# Tuning the band gap of GeS2 (Ibam) by biaxial strain in the (001) plane

This experiment determines, with LDA in SIESTA 5.4.2, the biaxial strain in the (001) plane at which GeS2 (Ibam) has a band gap within 0.010 eV of 1.573 eV. Geometries were taken from a prior relaxation with r2SCAN+D3(BJ). The available settings are limited to -2.4, -1.2, 0, +1.2 and +2.4 %, and each run uses one of these.

At 0 % the first result is 1.630 eV.

Above target, direction unknown. Second run at -1.2 %: 1.568 eV. That lies within the tolerance, and no further runs are needed.